We looked for the thickness of a film with (110) faces that brings the density of states near the Fermi level of Al2CuIr (Cmme) to 0.39 states/eV per atom (tolerance 0.01 states/eV per atom), calculating with PBE+rVV10L in VASP 6.6.1. The geometries used here come from an earlier relaxation with PBE. The settings open to us are limited to 4.3, 6.5, 8.7 and 10.8 Å.

The first run, at 6.5 Å, gives 0.50 states/eV per atom.
The value lies above the target, so a second point at 4.3 Å was calculated to fix the direction. It gives 0.59 states/eV per atom.
The result moved away from the target, so the next run is at 8.7 Å, in the opposite direction, giving 0.39 states/eV per atom.
That falls within the tolerance, which ends the search after three runs.